Which of 12 crystals of space group P6_3mc has a density of 17.7 g/cm³, within 0.4 g/cm³? I calculated the density with PBE in VASP 6.6.1, one candidate at a time. The table gives the mean atomic mass of each candidate, which I knew beforehand:

```json
[
  {"candidate": "Re", "mean atomic mass (u)": 186},
  {"candidate": "SmInO", "mean atomic mass (u)": 94},
  {"candidate": "Mn", "mean atomic mass (u)": 55},
  {"candidate": "BeMo", "mean atomic mass (u)": 52},
  {"candidate": "ZrAl2N3", "mean atomic mass (u)": 31},
  {"candidate": "CdHg2S3", "mean atomic mass (u)": 102},
  {"candidate": "AlIn2As3", "mean atomic mass (u)": 80},
  {"candidate": "LiW", "mean atomic mass (u)": 95},
  {"candidate": "TiClF", "mean atomic mass (u)": 34},
  {"candidate": "Zn2CdTe3", "mean atomic mass (u)": 104},
  {"candidate": "ZnBe3Se", "mean atomic mass (u)": 34},
  {"candidate": "Al2GaSb3", "mean atomic mass (u)": 81}
]
```

Among crystals of space group P6_3mc, earlier results suggest that a higher mean atomic mass mostly goes with a higher density. That gave me a way to choose.

I began with LiW and got 12.4 g/cm³. The value is too low, so the next candidate has a higher mean atomic mass: Re, at 186 u, giving 17.6 g/cm³. That value is what I was looking for, so the search ends with this crystal.